**Biaxial strain in the (0001) plane as a means of setting the mean nearest-neighbour distance of AlGa2Sb3 (P3m1)**

This study seeks the biaxial strain in the (0001) plane that brings the mean nearest-neighbour distance of AlGa2Sb3 (P3m1) to 2.6659 Å, within 0.0020 Å, by means of PET-OMAD-S calculations with UPET 0.3.1. The set of settings at which runs were possible comprises -1.6, -0.8, 0, +0.8 and +1.6 % and no others.

At 0 %, the first result is 2.6488 Å. The current value is too low. As stretching a crystal usually moves its atoms apart, the appropriate next setting is +0.8 %, for which the calculation returned 2.6595 Å. A linear estimate based on the last two runs places the target near +1.28 %. The closest available setting is +1.6 %, which yields 2.6660 Å. The value thus meets the target of 2.6659 Å within the stated tolerance, and the search ends here after three runs.